For Cu3Ir (Cmmm), we are looking for the pressure that gives a Fermi velocity of 5.23 ×10⁵ m/s within 0.01 ×10⁵ m/s. Each run is a PBEsol calculation in Quantum ESPRESSO 7.5. The available settings are 0, 4, 8 and 12 GPa, and nothing in between can be run.

First up is the run at 0 GPa, which gives 5.14 ×10⁵ m/s.

A value that is too low from the very end of the range narrows things down to one side. Our next run therefore used 8 GPa, and it returned 5.23 ×10⁵ m/s. This is close enough to the target of 5.23 ×10⁵ m/s, and we stop after two runs.